### Dependence of the volume per atom of WSnO5 (Cm) on pressure

The pressure at which WSnO5 (Cm) attains a volume per atom of 12.487 Å³, within 0.040 Å³, is sought through calculations with PBEsol in the unnamed code. Results are available solely for 0, 2.5, 5 and 10 GPa.

At 0 GPa the result is 12.742 Å³. The result is too high, and because pressure lowers the volume per atom, the correction points toward 5 GPa. The run there gives 12.276 Å³.

By a straight line through the two latest runs, the target lies at about 2.7 GPa, so 2.5 GPa is next, giving 12.491 Å³. This meets the target within the tolerance and concludes the search.